## The elastic constant C11 of crystals of three elements and the search for a set value

The task: find, among 8 crystals of three elements, one with an elastic constant C11 of 165.0 GPa, to within 10.0 GPa. Each candidate is calculated separately with PET-MAD-S 1.6 in UPET 0.3.1.

We already know the mean nearest-neighbour distance of every candidate from earlier calculations. Here they are.

<table>
<tr><th>candidate</th><th>structure</th><th>mean nearest-neighbour distance (Å)</th></tr>
<tr><td>MgCuP</td><td>P4/nmm</td><td>2.48</td></tr>
<tr><td>Ta2AsP</td><td>P-6m2</td><td>2.55</td></tr>
<tr><td>Li4AgBr5</td><td>I4/mmm</td><td>2.72</td></tr>
<tr><td>RuWC2</td><td>P3m1</td><td>1.99</td></tr>
<tr><td>Ti3AlSi2</td><td>P6_3/mmc</td><td>2.54</td></tr>
<tr><td>Al3Cu4Ag3</td><td>P3m1</td><td>2.63</td></tr>
<tr><td>Hf3CdN4</td><td>Pm-3m</td><td>2.28</td></tr>
<tr><td>K5Ba2Sb3</td><td>I4/mmm</td><td>3.62</td></tr>
</table>

Among crystals of three elements, earlier results link mean nearest-neighbour distance and elastic constant C11: those with a larger mean nearest-neighbour distance mostly have a lower elastic constant C11. This helps us pick.

1. For Ta2AsP, the first candidate, the elastic constant C11 is 240.8 GPa.
2. This is too high. So the next crystal should have a larger mean nearest-neighbour distance. We take Li4AgBr5, with mean nearest-neighbour distance 2.72 Å. It gives 54.9 GPa.
3. A straight line through the last two results puts the target at a mean nearest-neighbour distance of about 2.62 Å. Of the remaining candidates, Al3Cu4Ag3 comes nearest (2.63 Å). It gives 165.3 GPa.

This is the crystal we wanted. It took three runs.